Using PET-OMat-S in UPET, we look for the biaxial strain in the (0001) plane that brings the volume per atom of HfZnCdGeO6 (R3) to 11.479 Å³, with a tolerance of 0.010 Å³. The available settings are limited to 0, +0.75, +1.5 and +2.25 %.

Our first try is at 0 %, which gives 11.386 Å³.

Our current value is too low, and stretching a crystal usually gives it more volume. The search therefore moves to +0.75 %, which gives 11.474 Å³. That is within the tolerance, so the search ends here.